This section locates, by HSE06@PBE calculations in GPAW, the pressure for which the band gap of SnC (P6_3mc) equals 1.84 eV within 0.03 eV. Structural relaxation had been carried out with PBEsol before the present calculations. Calculations are available only at 0, 3, 6 and 12 GPa.

We begin at 6 GPa, which gives 1.92 eV.

Since the result exceeds the target and the direction of change is not yet known, a second run follows at 3 GPa, yielding 1.79 eV. The search ends unsuccessfully: 3 GPa and 6 GPa are neighbours whose results enclose 1.84 eV, yet both miss the tolerance. Interpolating linearly gives about 4.2 GPa. Of the two, 3 GPa is closer, at 1.79 eV.